### Determination of the share of Ga replaced by Al that yields a prescribed lattice parameter c in Ga2O3 (R-3c)

A sequence of runs with PBE in the unnamed code is carried out to identify the share of Ga replaced by Al at which the lattice parameter c of Ga2O3 (R-3c) equals 13.26 Å within 0.03 Å. The settings considered here are restricted to 0, 25, 50, 75 and 100 %.

The search is begun at 0 %, where 13.62 Å is found. Since the result at the outermost setting already exceeded the target, only settings on one side were left. The calculation was then repeated with 25 %, which gave 13.49 Å. A linear estimate from the last two runs places the target near 69 %. The closest setting available is 75 %, and it yields 13.24 Å. This lies within the tolerance, and the search was concluded after three runs.

The calculations are summarised below in the order of their execution.

| share replaced (%) | c (Å) |
|---|---|
| 0 | 13.62 |
| 25 | 13.49 |
| 75 | 13.24 |